This search aims to find which of 9 crystals of space group R3m that contain nitrogen reaches a Debye temperature of 373 K, to within 10 K. The calculations use PET-MAD-S 1.6 in UPET, one crystal after another.

Each candidate comes with a known mean atomic mass, collected in the table below.

```
candidate	mean atomic mass (u)
AlAuN2	63
GaB4N5	18
YAlGa2N4	39
HfMoCN	75
TiMoCN	42
NbMoCN	54
LiScNCl	25
ZrMoCN	53
Al2GaIn2N5	42
```

Among crystals of space group R3m that contain nitrogen, the mean atomic mass and the Debye temperature tend to move in opposite directions in earlier results, so a higher mean atomic mass points to a lower Debye temperature. This helps decide where to look.

To start with, YAlGa2N4 is calculated and gives 641 K.

The value lies above the target. A higher mean atomic mass is needed, and AlAuN2, with 63 u, gives 338 K.

Joining the last two results with a straight line points to a mean atomic mass of about 60 u. Among those still untried, NbMoCN (54 u) is nearest, and its result is 497 K.

The search closes here with nothing found. The results so far, read together with the rule that guided each choice, place the wanted mean atomic mass between 54 u and 63 u. No candidate left to try lies in that range, and the closest any result came was AlAuN2's 338 K.